**Biaxial strain in the (100) plane and the density of W3MoN4 (Pmm2)**

The aim was to find the biaxial strain in the (100) plane at which the density of W3MoN4 (Pmm2) reached 14.177 g/cm³, within 0.030 g/cm³. Each run was a PBE calculation in VASP 6.6.1. No runs were possible at settings other than -0.8, 0, +0.8 and +1.6 %.

The first run, at 0 %, gave 14.113 g/cm³. The value so far was too low. Since stretching a crystal usually lowers its density, the next run used -0.8 %, which gave 14.264 g/cm³. The search ended without a match. Settings -0.8 % and 0 % are neighbours, and their results bracketed 14.177 g/cm³, yet both fell outside the tolerance. 0 % came closest at 14.113 g/cm³, and linear interpolation placed the target near -0.34 %.